# Solving for the biaxial strain in the (111) plane at which ZrCu (CsCl type) reaches a target Fermi velocity

We seek the biaxial strain in the (111) plane at which ZrCu (CsCl type) has a Fermi velocity of 2.94 ×10⁵ m/s, within 0.01 ×10⁵ m/s. The calculations use PBE in GPAW. The available settings are -1, 0, +1 and +2 %. No others can be used.

The first run is at 0 %. It gives 2.92 ×10⁵ m/s. Too low. A single run cannot show the direction. The next run is at +1 %. It yields 2.87 ×10⁵ m/s. This moved away from the target. We turn around and try -1 %. The value is 2.94 ×10⁵ m/s. This is within the tolerance. The search ends.